CaHfAl2O6 (R32): pressure required for a given minimum direct gap

This report covers a search for the pressure that gives CaHfAl2O6 (R32) a minimum direct gap of 4.049 eV within 0.008 eV, based on PBE calculations in Quantum ESPRESSO. No settings other than 0, 2.5, 5, 7.5 and 10 GPa can be run.

Starting at 7.5 GPa, the result is 4.066 eV. Above target. A run at 10 GPa is added to determine the direction and returns 4.104 eV.

The value moved away from the target, so 5 GPa, on the opposite side, is run next. Result: 4.026 eV. Between 5 GPa and 7.5 GPa there is no further setting to try, and the target of 4.049 eV sits between their results without either being close enough. The nearest value is 4.066 eV, from 7.5 GPa. Interpolation between the two points puts the target at about 6.4 GPa.